The hunt through crystals of space group P3m1 for a given Debye temperature

The search covers 12 crystals of space group P3m1, looking for one with a Debye temperature of 590 K, within 20 K. Each candidate is calculated separately with PET-MAD-S 1.6 in UPET. Earlier calculations give the mean nearest-neighbour distance of each candidate, as listed below.

```
candidate   mean nearest-neighbour distance (Å)
Si7SnC8                                    1.90
Nb5MoP3C3                                  2.31
AlGa2AsP2                                  2.38
GePb3C2                                    2.38
Al2GaAs3                                   2.46
Si5Ge6Sn                                   2.42
Al3CuPt                                    2.48
Mg6TeSe3S2                                 2.53
Hg4TeSe2S                                  2.66
AgIrRuMo                                   2.69
Mg2PCl                                     2.50
Zn2Cd3HgS6                                 2.44
```

Within crystals of space group P3m1, earlier results link a larger mean nearest-neighbour distance to a lower Debye temperature in most cases. That link steers the choice.

First up is Si5Ge6Sn, which gives 366 K.

The value falls short, which calls for a smaller mean nearest-neighbour distance. Next comes Nb5MoP3C3, with 2.31 Å, and it yields 549 K.

That is too low, so the next candidate should have a smaller mean nearest-neighbour distance: Si7SnC8, at 1.90 Å. It gives 936 K.

The search ends without a match. Going by the results so far and the rule that steered the search, the crystal sought should have a mean nearest-neighbour distance between 1.90 Å and 2.31 Å, yet none of the untried candidates falls in that range. The closest result came from Nb5MoP3C3, at 549 K.